Pb3Se2S (Immm): finding the right biaxial strain in the (001) plane for a target minimum direct gap

Here's the question. At what biaxial strain in the (001) plane does the minimum direct gap of Pb3Se2S (Immm) reach 0.37 eV, within 0.01 eV? We answer it with PBE calculations in the unnamed code. The choices are -1.2, 0, +1.2 and +2.4 %. Those are the only settings we can run.

First run: 0 %. Result: 0.44 eV. We're above the target. Which way to move? One run can't say. So we try +2.4 %, and get 0.51 eV.

Wrong direction. We turn around and try -1.2 %. Result: 0.37 eV. That is within the tolerance. We stop here.

The table below lists every run so far, in order.

```
strain (%)  minimum direct gap (eV)
0                              0.44
2.4                            0.51
-1.2                           0.37
```